Screening point defects in crystals that contain oxygen for a given change in volume per atom

Among 12 point defects in crystals that contain oxygen, one with a change in volume per atom of -2.076 %, within 0.200 %, is sought. Candidates are calculated one at a time with PET-OMat-S in UPET. Earlier calculations give the distance to the site's neighbours of each candidate, as listed below.

| candidate | crystal structure | defect | mean distance to neighbours (Å) |
|---|---|---|---|
| HfTi3O8 | C222 | N-doped, cell of 36 atoms | 1.9697 |
| WSn3O8 | Pmmm | 11.1% Ga | 2.0554 |
| ZnSnO3 | R-3 | Al-doped, cell of 40 atoms | 1.9639 |
| Sr2CuO3 | Immm | 10% Y | 2.4241 |
| MgZnGe2O6 | R3 | Bi-doped, cell of 40 atoms | 2.2584 |
| Ba3Zr2O7 | I4/mmm | 14.3% As | 2.8928 |
| Al2CdSO3 | R-3m | Ag-doped, cell of 28 atoms | 2.2588 |
| ScTaO4 | Pc | Hf-doped, cell of 24 atoms | 2.1492 |
| LiAgO | P-42m | Zn-doped, cell of 24 atoms | 1.8280 |
| Ti2MnNiO6 | R3 | Au-doped, cell of 40 atoms | 2.5246 |
| Al2CuS2O2 | Imma | Cl-doped, cell of 28 atoms | 2.5389 |
| Bi2TeO2 | I4/mmm | 5.56% P | 2.6492 |

Among point defects in crystals that contain oxygen, a larger distance to the site's neighbours mostly goes with a larger change in volume per atom, according to earlier results. The choice of candidate follows this. The first calculation, for Al-doped ZnSnO3, gives -1.832 %. Since the value is too high, Zn-doped LiAgO follows, with its smaller distance to the site's neighbours of 1.8280 Å. The result is -2.103 %. Its result matches the target of -2.076 % within the tolerance, and the search stops after two runs.